Among 10 crystals of space group P-3m1, a crystal is sought whose volume per atom is 10.953 Å³, to within 0.400 Å³. For this purpose the volume per atom is calculated candidate by candidate with PBE using VASP 6.6.1.

The following table gives the mean atomic mass of the candidates, which is available before any calculation is made.

| candidate | mean atomic mass (u) |
|---|---|
| ZnNiBi2 | 135.51 |
| TiNbMn4 | 60.09 |
| Y2PTe2O | 80.00 |
| Mg3TeO2 | 38.75 |
| TbAlFe2 | 74.40 |
| Ce2SO2 | 68.86 |
| NbW2C3 | 82.77 |
| RuMoN2 | 56.26 |
| ZrCrN2 | 42.81 |
| CoPt2Si6 | 68.62 |

For crystals of space group P-3m1, a higher mean atomic mass has mostly been found to go with a larger volume per atom in earlier results, and the choice of the next candidate is guided accordingly.

A value of 22.393 Å³ results for ZnNiBi2, the first candidate.

To lower the result, a crystal with a lower mean atomic mass is required, and CoPt2Si6, with 68.62 u, is selected. It gives 15.116 Å³.

This result is too high, so a crystal with a lower mean atomic mass is taken next: ZrCrN2, with a mean atomic mass of 42.81 u. It gives 10.823 Å³.

This crystal meets the target of 10.953 Å³ within the tolerance and is thus the one that was sought. The search required three runs.